### Screening crystals of two elements for a target minimum direct gap

Aim: find among 11 crystals of two elements one whose minimum direct gap is 0.9 eV, within 0.2 eV. Candidates are run one by one with SCAN in VASP. The geometries used here come from an earlier relaxation with r2SCAN.

The mean atomic mass is available for all the candidates, as follows.

```
candidate  structure  mean atomic mass (u)
In2O3           Pbcn                  55.5
ZnS           P6_3mc                  48.7
In3Ru       P4_2/mnm                 111.4
IrAs3           Im-3                 104.2
SiO2          C222_1                  20.0
YbS        rock salt                 102.6
Al2O3         Pna2_1                  20.4
In2O3           Pnma                  55.5
Si7Sn             Cm                  39.4
Al4C3           R-3m                  20.6
Ca2Ge           Pnma                  50.9
```

The choice is steered by earlier results for crystals of two elements, in which mean atomic mass and minimum direct gap mostly move in opposite directions, a higher mean atomic mass going with a smaller minimum direct gap. We begin with In2O3 (Pbcn). Its minimum direct gap is calculated as 1.5 eV. Since that is too high, YbS is run next for its higher mean atomic mass (102.6 u). It gives 3.1 eV. The result for YbS moved away from the target, against the rule of thumb, so mean atomic mass is not all that counts. The search goes on. Since that is too high, In3Ru is run next for its higher mean atomic mass (111.4 u). It gives 0.9 eV. This is the crystal we were looking for, so the search stops here.